## Search for a target defect formation energy among barium vacancies

The search seeks, among 11 barium vacancies, one with a defect formation energy of 1.62 eV to within 0.20 eV, calculating each candidate in turn with PBE in VASP.

The outward shift of the neighbours of each candidate, known from earlier calculations, is listed below.

```json
[
  {"candidate": "Ba5Al5Pb", "crystal structure": "P-6m2", "defect": "Ba vacancy (14-fold site), cell of 32 atoms", "mean outward shift of neighbours (Å)": -0.1},
  {"candidate": "CsBaSb4", "crystal structure": "Pm", "defect": "Ba vacancy, cell of 35 atoms", "mean outward shift of neighbours (Å)": 0.0},
  {"candidate": "Ba2MnMoO6", "crystal structure": "Fm-3m", "defect": "Ba vacancy, cell of 29 atoms", "mean outward shift of neighbours (Å)": 0.1},
  {"candidate": "Ba2LaTaCu2O8", "crystal structure": "P4/mmm", "defect": "Ba vacancy, cell of 27 atoms", "mean outward shift of neighbours (Å)": 0.0},
  {"candidate": "Ba2ZrTiO6", "crystal structure": "Fm-3m", "defect": "Ba vacancy, cell of 39 atoms", "mean outward shift of neighbours (Å)": 0.1},
  {"candidate": "BaPd2As2", "crystal structure": "I4/mmm", "defect": "Ba vacancy, cell of 24 atoms", "mean outward shift of neighbours (Å)": 0.0},
  {"candidate": "BaRu2As2", "crystal structure": "I4/mmm", "defect": "Ba vacancy, cell of 24 atoms", "mean outward shift of neighbours (Å)": 0.0},
  {"candidate": "BaS", "crystal structure": "rock salt", "defect": "Ba vacancy, cell of 31 atoms", "mean outward shift of neighbours (Å)": 0.2},
  {"candidate": "Ba2TaFeO6", "crystal structure": "P4/mmm", "defect": "Ba vacancy, cell of 29 atoms", "mean outward shift of neighbours (Å)": 0.0},
  {"candidate": "Ba2TiPbO6", "crystal structure": "P4mm", "defect": "Ba vacancy, cell of 29 atoms", "mean outward shift of neighbours (Å)": 0.1},
  {"candidate": "Ba2Ta2O7", "crystal structure": "Imma", "defect": "Ba vacancy (4-fold site), cell of 43 atoms", "mean outward shift of neighbours (Å)": 0.1}
]
```

In earlier results for barium vacancies, those with a larger outward shift of the neighbours mostly showed a higher defect formation energy. Candidates are chosen with this in mind.

For the Ba vacancy in Ba2MnMoO6, the first candidate, the defect formation energy comes out as 4.92 eV. The value is too high. The Ba vacancy in CsBaSb4 is calculated next, because its outward shift of the neighbours of 0.0 Å is smaller. The result is 3.23 eV. A straight line through the last two results puts the target at an outward shift of the neighbours of about -0.1 Å. Of those left, the Ba vacancy in Ba5Al5Pb comes nearest (-0.1 Å) and gives 1.50 eV. This crystal meets the criterion, and the search concludes after three runs.